**Locating the strain along [001] under uniaxial stress at which TaAgW3 (Cm) attains a given transverse strain**

The aim of this series is to determine at which strain along [001] under uniaxial stress the transverse strain of TaAgW3 (Cm) reaches -0.28 %, within 0.06 %. Calculations with PET-OMAD-S in UPET are used to answer this. Runs are possible at -2, -1, +1 and +2 % and at no other settings.

The initial run was made at -1 % and produced 0.30 %.

Because a crystal that is stretched in one direction usually shrinks across it, a value that is too high indicates which side of the range to pursue. The run at +2 % was chosen on that basis and yields -0.57 %.

A linear estimate from the last two results places the target at about +1.0 %. The run was made at +1 %, the closest setting available, and yielded -0.28 %.

At +1 %, the result of -0.28 % lies within the tolerance, and the search was concluded after three runs.

The following table records each of these runs in the sequence in which it was performed.

```
strain (%),transverse strain (%)
-1,0.30
2,-0.57
1,-0.28
```